## Worked example: the biaxial strain in the (001) plane at which Pt3Rh (Cu3Au type) reaches a given density

For Pt3Rh (Cu3Au type) we seek the biaxial strain in the (001) plane that brings its density to 19.444 g/cm³, allowing a tolerance of 0.010 g/cm³. The calculations are run with HISS in the unnamed code. It should be borne in mind that the computations are limited to -1.2, 0, +1.2 and +2.4 %.

The first run, at 0 %, gives 19.580 g/cm³. As the current value is too high and stretching a crystal usually lowers its density, the search moves to +1.2 %. This gives 19.515 g/cm³. The straight line through the last pair of points crosses the target at about +2.5 %, so the next run is at +2.4 %, the nearest setting. It yields 19.441 g/cm³. So +2.4 % is the answer, since it gives 19.441 g/cm³. This took three runs.